**A crystal with a wanted Debye temperature among crystals that contain hafnium**

The task is to find, among 8 crystals that contain hafnium, a crystal whose Debye temperature is 333 K within 10 K. Each candidate is computed in turn with MACE-MPA-0 in MACE 0.3.16.

For every candidate, the mean atomic mass is known in advance:

```
candidate,mean atomic mass (u)
HfTa2MoC4 (R3m),85.5
Zr4HfSe10 (R-3m),88.9
Hf2MnNi (P4/mmm),117.7
Zr2HfO (C2/c),94.2
Hf3Ti2Nb2C7 (Imm2),64.4
Hf2Mo2CN3 (P3m1),75.4
ZrHfSi2 (Pm),81.5
HfCo3Si4 (Pm),58.5
```

To guide the choice, we use a trend from earlier results for crystals that contain hafnium: those with a higher mean atomic mass mostly have a lower Debye temperature.

A first calculation on HfCo3Si4 returns 403 K.

To bring the value down, Hf3Ti2Nb2C7 is calculated (mean atomic mass 64.4 u, higher): 663 K.

The value for Hf3Ti2Nb2C7 went the wrong way, which shows that mean atomic mass alone does not decide the outcome. We go on. To bring the result down, the search picks a crystal with a higher mean atomic mass: Hf2MnNi (117.7 u). It gives 303 K.

As the value falls short of the target, the next candidate should have a lower mean atomic mass. This is Zr2HfO, at 94.2 u, which gives 328 K.

This is the crystal we were looking for, so the search ends.